Which of 15 films that contain manganese attains a net spin moment per atom of 2.59 μB, within a tolerance of 0.08 μB? Candidates are calculated in turn, at the LDA level in CP2K. Before these calculations, the structures were relaxed using PBE.

The table below lists the density of states near the Fermi level of each candidate, taken from calculations carried out previously.

| candidate | crystal structure | film | DOS within 0.2 eV of the Fermi level (states/eV per atom) |
|---|---|---|---|
| Mn2FeGe(100) | Ama2 | 4.2 Å | 0.974 |
| MnSi(001) | P2_13 | 9.0 Å | 0.597 |
| MnNi2Ge(110) | Heusler | 8.2 Å | 0.654 |
| CsMn2P2(101) | I4/mmm | 11.1 Å | 0.564 |
| Mn2FeSn(100) | Ama2 | 8.6 Å | 0.981 |
| MnSn2Te6(001) | – | 8 Å, Sn at the surface | 0.508 |
| MnNi3(111) | Cu3Au type | 6.2 Å | 1.243 |
| Mn3Sn(0001) | P6_3/mmc | 4.3 Å | 1.170 |
| MnZn3(111) | Cu3Au type | 8.8 Å | 0.542 |
| MnNi(110) | P4/mmm | 10.2 Å | 0.658 |
| Mn2Al5(100) | P4/mbm | 13.2 Å | 0.550 |
| MnFeB8(110) | P2/m | 5.0 Å | 0.231 |
| MnCr2Te6(001) | – | 8 Å, Cr at the surface | 0.571 |
| MnO(001) | rock salt | 11.1 Å | 0.308 |
| MnP(001) | Pnma | 8.8 Å | 0.667 |

Earlier results for films that contain manganese show that those with a higher density of states near the Fermi level mostly have a larger net spin moment per atom, and this guides the choice of candidate.

First in line is MnFeB8(110), with a calculated net spin moment per atom of 0.05 μB.

Being too low, the result points towards a higher density of states near the Fermi level. The choice falls on Mn3Sn(0001) (1.170 states/eV per atom), which gives 2.62 μB.

As the value lies within the tolerance of the target, this crystal is the one sought, found after two runs.